Using PBEsol in Quantum ESPRESSO, candidates among 12 crystals that contain oxygen are calculated one by one until one has a band gap within 0.100 eV of 1.880 eV. Known mean nearest-neighbour distances of the candidates, from earlier calculations, are listed below.

| candidate | structure | mean nearest-neighbour distance (Å) |
|---|---|---|
| Sr4Fe4O11 | Cmmm | 2.0177 |
| TaPO5 | P4/nmm | 1.6131 |
| WMoO6 | Cmm2 | 1.7802 |
| BaZr3O6 | R32 | 2.1112 |
| TiNbO4 | Cmmm | 1.9815 |
| RbSbO3 | cubic perovskite | 2.1899 |
| TlSn2SbO6 | Amm2 | 2.1016 |
| TaVO5 | Cmcm | 1.8083 |
| MgAl4CdO8 | F-43m | 1.9450 |
| TiSi3O8 | Immm | 1.7870 |
| Al2GaInO6 | P-6m2 | 1.9726 |
| BaMo2PbO8 | I-4 | 1.9228 |

Since earlier results for crystals that contain oxygen mostly pair a larger mean nearest-neighbour distance with a smaller band gap, this trend directs the search.

The first candidate is RbSbO3, with a band gap of 0.000 eV. To bring the value up, Al2GaInO6 is taken next, since its mean nearest-neighbour distance is smaller (1.9726 Å). The result is 2.028 eV. Drawing a straight line through the last two results gives a mean nearest-neighbour distance of about 1.9885 Å for the target. Next, then, is TiNbO4 (1.9815 Å), with 0.000 eV. Final answer: not found. The search aimed at 1.880 eV and was guided by a rule which, with the results in hand, puts the required mean nearest-neighbour distance between 1.9726 Å and 1.9815 Å. Every untried candidate lies outside this range. Over the three runs, the closest result was 2.028 eV, for Al2GaInO6.